**Screening of crystals that contain aluminium for a target Young's modulus**

Among 9 crystals that contain aluminium, a crystal with a Young's modulus of 142.99 GPa within 6.00 GPa is sought. The Young's modulus is calculated for one candidate at a time, with MACE-MPA-0 in MACE 0.3.16. For each candidate, the volume per atom has been obtained in earlier calculations. The values are as follows.

| candidate | volume per atom (Å³) |
|---|---|
| Al5Ni4Cu (P-6m2) | 12.62 |
| AlIn3O6 (R32) | 11.99 |
| Sc4AlInN6 (Cmmm) | 11.33 |
| AlGa2BAs4 (Pm) | 21.22 |
| Al6NiAg3 (P-3m1) | 17.02 |
| SrNbAl2O6 (P-3m1) | 12.12 |
| Al3Ni2Cu3 (P-6m2) | 13.24 |
| AlFeMo (I4mm) | 13.20 |
| AlFeO3 (R3c) | 9.66 |

Among crystals that contain aluminium, a larger volume per atom has mostly gone with a lower Young's modulus in earlier results. The choice of candidate is guided by this.

The Young's modulus of AlFeMo, taken first, comes out as 209.23 GPa.

With the result too high, Al6NiAg3 is calculated next, as its volume per atom of 17.02 Å³ is larger. The value obtained is 68.23 GPa.

With the result too low, Al3Ni2Cu3 is calculated next, as its volume per atom of 13.24 Å³ is smaller. The value obtained is 141.35 GPa.

The crystal sought is thereby found, and no further candidates are examined.